The goal is a crystal with a density of 12.3 g/cm³, within 0.3 g/cm³. The candidates are 9 crystals of space group Immm that contain carbon. We compute them one after another with PET-OMAD-S in UPET.

The table below lists the known mean atomic mass of each candidate.

```
candidate  mean atomic mass (u)
Zr2TaC3                   66.57
Ta2Nb3C5                  70.07
Nb5C2N3                   53.06
ZrTi2C3                   37.17
HfTi2CN2                  52.37
Hf3CN2                    95.92
Ta2VC3                    74.81
Zr3CN2                    52.28
Ti3CN2                    30.60
```

The choice of candidates follows a trend in earlier results for crystals of space group Immm that contain carbon. There, a higher mean atomic mass mostly comes with a higher density.

Our first candidate, Hf3CN2, yields 13.7 g/cm³. The value lies above the target, so we move to a lower mean atomic mass. Ta2VC3 has 74.81 u and gives 12.1 g/cm³. This crystal is therefore the one sought, and the search ends.